## Finding the strain along [0001] under uniaxial stress that gives KLiTa2O6 (R3) a chosen volume per atom

For KLiTa2O6 (R3), the volume per atom depends on the strain along [0001] under uniaxial stress. The search seeks a volume per atom of 12.389 Å³, within 0.010 Å³. The calculations use VASP with PBEsol. Runs can be made at 0, +1, +2 and +3 % only.

The search starts at +2 %. This gives 12.474 Å³.

The result so far was too high. Since stretching a crystal usually gives it more volume, the next run used +1 %. It gave 12.391 Å³. The value is within the tolerance of the target, so the search stopped.